For Si7Sn5 (Cm), the share of Si replaced by As is sought at which the lattice parameter a equals 17.968 Å within 0.010 Å. The search uses PBEsol as implemented in the unnamed code. Only the settings 0, 4.76, 7.14 and 14.29 % are available for these runs.

At 7.14 %, the starting point, the result is 18.018 Å. The value is too high. With only one point there is no indication of direction, so a second run follows at 0 %, giving 18.154 Å. Since the value moved further from the target, the next run goes the other way, to 14.29 %. The result is 17.963 Å. With this the target of 17.968 Å is met to within tolerance, and no further runs are needed.